Which of these 16 crystals that contain bromine has a mean nearest-neighbour distance of 2.783 Å, within 0.050 Å? We calculate the mean nearest-neighbour distance one candidate at a time, using PBEsol in GPAW.

The table lists the known mean atomic mass of each candidate.

| candidate | structure | mean atomic mass (u) |
|---|---|---|
| Bi4PBrO4 | C2/m | 101 |
| InTl2Br3 | Cmmm | 127 |
| Li2BrCl | P3m1 | 32 |
| K3I2Br | P4/mmm | 75 |
| RbNaCuBr4 | I-4m2 | 70 |
| Zn2AsBr | P3m1 | 71 |
| Cs2Pb2BrCl5 | Cmmm | 94 |
| Ca4IBr7 | Cm | 71 |
| CsBr | rock salt | 106 |
| Rb2Ca2BrCl5 | Cmmm | 51 |
| Rb4Sb3Br3 | Cm | 95 |
| Cs2PtBr6 | Fm-3m | 104 |
| Li6IBrCl4 | Cmmm | 33 |
| PbBrF | P4/nmm | 102 |
| K2PdBr3Cl | Amm2 | 66 |
| InSnBrO3 | Pmmm | 60 |

Earlier results on crystals that contain bromine are used here. In that group, the mean nearest-neighbour distance is mostly larger where the mean atomic mass is higher.

First candidate: Li2BrCl. Its mean nearest-neighbour distance is 2.405 Å. The result is below target. We move to a higher mean atomic mass and pick InSnBrO3 (60 u). Result: 2.111 Å. The result for InSnBrO3 moved away from the target, against the rule of thumb. The mean atomic mass does not decide alone. The search continues. Since the result is too low, the next candidate has a higher mean atomic mass. PbBrF, with 102 u, gives 2.746 Å. The target was 2.783 Å. This crystal meets it, so the search stops.